Finding a match for a specified minimum direct gap among crystals of three elements

The goal was to identify which of 10 crystals of three elements has a minimum direct gap of 0.49 eV to within 0.08 eV. For this purpose, the minimum direct gap was calculated with LDA in CP2K 2026.2, one candidate after another. Prior to these calculations, the crystal structures were relaxed with r2SCAN+rVV10. The mean atomic mass of each candidate is already known and is listed in the following table.

| candidate | mean atomic mass (u) |
|---|---|
| GaBN2 (C2/m) | 27.14 |
| ScBN2 (Pmm2) | 20.95 |
| Zn3GeO4 (R3m) | 41.60 |
| Pb3SeO6 (Cmcm) | 79.66 |
| GaBN2 (Pmm2) | 27.14 |
| AlBN2 (P3m1) | 16.45 |
| ScInTe3 (Cmc2_1) | 108.52 |
| InB2N3 (Cmcm) | 29.74 |
| NiPSe3 (R-3) | 65.32 |
| GeSb4Te7 (P-3m1) | 121.07 |

Among crystals of three elements, earlier results indicate that a higher mean atomic mass is mostly accompanied by a smaller minimum direct gap. This relation was used to select the next candidate.

The search started with GaBN2 (Pmm2), whose minimum direct gap comes out as 2.44 eV.

This is above the target, so we turned to a crystal with a higher mean atomic mass, namely ScInTe3 (108.52 u), which gives 0.46 eV.

This candidate is accordingly the crystal in question, which brought the search to an end.